Aim: find which of 11 crystals that contain oxygen has a density of 6.569 g/cm³, within 0.200 g/cm³. The density is calculated with PBEsol+U in VASP 6.6.1, one candidate at a time. The table gives the known mean atomic mass of each candidate.

\begin{tabular}{lrr}
\hline
candidate & structure & mean atomic mass (u) \\
\hline
TiSnPb2O6 & Pm & 67.70 \\
BiFeO3 & R3c & 62.56 \\
MgBe3O4 & I-42m & 14.42 \\
Mg2ZnCdO4 & P3m1 & 36.30 \\
NiO & R-3m & 37.35 \\
In6WO12 & R-3 & 56.04 \\
ZnCdO2 & P4/mmm & 52.45 \\
CuScO2 & R-3m & 35.12 \\
Cu2SnO4 & I-42m & 44.26 \\
In6MoO12 & R-3 & 51.41 \\
ZnAl4CdO8 & F-43m & 29.55 \\
\hline
\end{tabular}

Guide for the search: in earlier results for crystals that contain oxygen, the density is mostly higher where the mean atomic mass is higher.

Run 1 is for BiFeO3. It gives 8.562 g/cm³. The last result is too high, so the search moves to a lower mean atomic mass. In6MoO12 (51.41 u) gives 6.919 g/cm³. This is too high. The next choice is Cu2SnO4, whose mean atomic mass is lower, at 44.26 u. It gives 6.100 g/cm³. Search ended. Based on the results so far and the search rule, the wanted crystal should have a mean atomic mass between 44.26 u and 51.41 u. No untried candidate lies in this range. The closest result was that of In6MoO12, with 6.919 g/cm³.